A search among crystals that contain silver for a chosen effective hole mass

This section describes a search among 8 crystals that contain silver for an effective hole mass of 0.4 mₑ, allowing 0.1 mₑ. Candidates are calculated one at a time with TASK in GPAW. The crystal structures used here had been relaxed beforehand with r2SCAN. Earlier calculations provide the minimum direct gap of every candidate. These values are collected in the following table.

```
candidate    structure  minimum direct gap (eV)
MgAg2SnSe4       I-42m                    1.077
MgAg2SnS4        I-42m                    1.668
GaAgSiSe4          I-4                    3.095
Mg2InAgS4        I-42m                    3.193
LiScAg2Cl6       Fm-3m                    3.849
AgNbO3             R-3                    3.302
Cs2AgBiBr6       Fm-3m                    3.283
CdCuAgSnSe4        I-4                    0.373
```

Earlier results for crystals that contain silver show that those with a larger minimum direct gap mostly have a larger effective hole mass. We use this to guide the choice among the candidates.

We begin with GaAgSiSe4, whose effective hole mass comes out at 1.6 mₑ. This is too high, so the next candidate should have a smaller minimum direct gap. We take MgAg2SnSe4, with a minimum direct gap of 1.077 eV, and obtain 0.4 mₑ. This is close enough to the target of 0.4 mₑ, so this is the crystal we set out to find.